I look for the biaxial strain in the (100) plane at which the volume per atom of GeSnO4 (P2_1/c) comes to 10.506 Å³, within 0.020 Å³, using rigid-ion Morse in LAMMPS. My calculations cover -1.5, -0.75, 0, +0.75 and +1.5 % and nothing else.

At 0 %, the first result is 10.618 Å³. The last result was too high. Since stretching a crystal usually gives it more volume, the target lies toward -1.5 %, and that run gave 10.408 Å³. A linear estimate gives about -0.80 %. The nearest setting to that is -0.75 %, where the result is 10.512 Å³. That is close enough to the target of 10.506 Å³, and the search ends here.